Our target is a mean nearest-neighbour distance of 1.930 Å for NbNO (I4_1md), with a tolerance of 0.001 Å. The quantity to vary is the pressure. Calculations are done with PBE in SIESTA 5.4.2. Runs are possible only at the settings 0, 4, 8 and 16 GPa.

We begin at 0 GPa. The result is 1.941 Å. Physics helps here: pressure usually brings the atoms closer together. The current value is too high. So we move to 4 GPa. Its result is 1.935 Å. We draw a straight line through the last two results. It meets the target near 7.3 GPa. We run at 8 GPa, the closest setting, and get 1.930 Å. The value matches the target within the tolerance. The search is complete after three runs.